# Finding the thickness of a film with (001) faces that gives BaO2 (I4/mmm) a chosen electron affinity

The target is an electron affinity of 1.966 eV for BaO2 (I4/mmm), within 0.010 eV. The setting to vary is the thickness of a film with (001) faces. Each run uses optB86b-vdW in VASP. A separate relaxation with r2SCAN gave the crystal structures. We can run the calculation at 6.8, 10.1, 13.5 and 16.9 Å, and at no other setting.

We start at 10.1 Å. The result is 2.102 eV.

The value is too high. With one run, the direction is unclear. We add a run at 13.5 Å, with result 2.157 eV.

The step made things worse. We go the other way, to 6.8 Å. This gives 1.960 eV.

This matches the target of 1.966 eV within the tolerance. The search ends after three runs.